Which of 10 crystals that contain zinc has an effective hole mass of 0.881 mₑ, within 0.060 mₑ? We answer this by calculating the effective hole mass with PBE in VASP 6.6.1, one candidate after the other. Earlier calculations give the band gap of each candidate, listed in the table below.

| candidate | band gap (eV) |
|---|---|
| Zn3CdSe4 (R3m) | 0.7 |
| Sc2ZnSe4 (I-42m) | 2.1 |
| ZnCdPb6Se8 (P2/m) | 0.5 |
| MgZn3Se4 (Pmm2) | 1.4 |
| Zn7Te2Se2S3 (Imm2) | 0.9 |
| Zn2Cd2SeS3 (P3m1) | 1.1 |
| Mg2ZnPbTe4 (R3m) | 1.2 |
| ZnHgC2O6 (R-3) | 1.7 |
| MgZn2O3 (P6_3mc) | 1.3 |
| BaCaZnN2 (Cmcm) | 0.7 |

In earlier results for crystals that contain zinc, the effective hole mass has mostly been larger where the band gap is larger, so the band gap serves as a guide for picking candidates.

For the first candidate, Zn3CdSe4, the calculation gives 0.239 mₑ. Too low, so we choose a larger band gap. The next candidate is Mg2ZnPbTe4 (1.2 eV), which gives 0.937 mₑ. Since this matches 0.881 mₑ within the tolerance, the search ends with this crystal.